## The ionisation energy of films that contain silicon: a search for a set value

Which of 10 films that contain silicon has an ionisation energy of 9.72 eV, within 0.10 eV? We calculate the ionisation energy for one candidate at a time, with HSEsol in VASP 6.6.1. Before these calculations, all structures had been relaxed with PBEsol. For each candidate, earlier calculations provide the band gap. The following table collects them.

```
candidate       crystal structure                    film  band gap (eV)
Mg2Si2SO5(100)                  –  12 Å, S at the surface            3.7
SiC(11-20)               wurtzite        10.8 Å, H-capped            3.6
SiGeSn(100)                  C2/m        12.4 Å, H-capped            1.0
TiSiN2O(010)                   Cc                   8.7 Å            3.0
Si5Sn(11-20)                 P3m1         5.9 Å, H-capped            2.1
SiGe(110)             zinc blende         7.9 Å, H-capped            1.8
Si5Ge(100)                   Imm2         7.8 Å, H-capped            1.8
SiS2(110)                   I-42d                  13.6 Å            3.4
Si3GeSn2(100)               I-4m2         8.3 Å, H-capped            1.5
SiO2(0001)                 P3_121                   9.1 Å            5.3
```

For films that contain silicon, earlier results link band gap and ionisation energy. Where the band gap is larger, the ionisation energy is mostly higher too. This helps us pick candidates.

We begin with Si5Sn(11-20) and obtain 5.28 eV. This is too low. So we pick a crystal with a larger band gap: SiO2(0001), with 5.3 eV. It gives 9.66 eV. The result is close enough to 9.72 eV, and the search stops here.